The goal is a crystal with a change in volume per atom of 4.3 %, within 0.2 %. The candidates are 12 point defects in crystals that contain antimony. We compute them one after another with PBE+D3(BJ) in VASP. Previous calculations provide the distance to the site's neighbours for all candidates. The table below collects them.

| candidate | crystal structure | defect | mean distance to neighbours (Å) |
|---|---|---|---|
| Bi5SbTe5Se4 | P3m1 | 25% I | 3.209 |
| Bi5Sb3 | R3m | Pb-doped, cell of 32 atoms | 3.108 |
| ScSbTe2Se | Cm | Sn-doped, cell of 30 atoms | 3.274 |
| BiSb3Te3Se3 | R3m | Ti-doped, cell of 30 atoms | 2.737 |
| Sb2As2Te3Se3 | R3m | P-doped, cell of 30 atoms | 2.752 |
| InSbTe2Se | R3m | As-doped, cell of 35 atoms | 2.930 |
| Sb4Te5Se | R-3m | Zn-doped, cell of 30 atoms | 2.896 |
| BiSbTe2 | P3m1 | Mo-doped, cell of 36 atoms | 2.784 |
| Sb2Te3 | R-3m | Br-doped, cell of 35 atoms | 3.085 |
| Sb4Te3Se3 | P-1 | Cl-doped, cell of 30 atoms | 3.132 |
| Sb2SeSI2 | Pmn2_1 | Cd-doped, cell of 24 atoms | 2.718 |
| Sb4Se3S3 | P2_1/m | 12.5% Cd | 2.777 |

The choice of candidates follows a trend in earlier results for point defects in crystals that contain antimony. There, a larger distance to the site's neighbours mostly comes with a larger change in volume per atom. We start with Mo-doped BiSbTe2, which gives -2.0 %. The result is too low. We therefore pick a crystal with a larger distance to the site's neighbours: Bi5SbTe5Se4 with 25% I, at 3.209 Å. It gives 4.3 %. The target, 4.3 %, is thus met by this crystal. In total the search took two runs.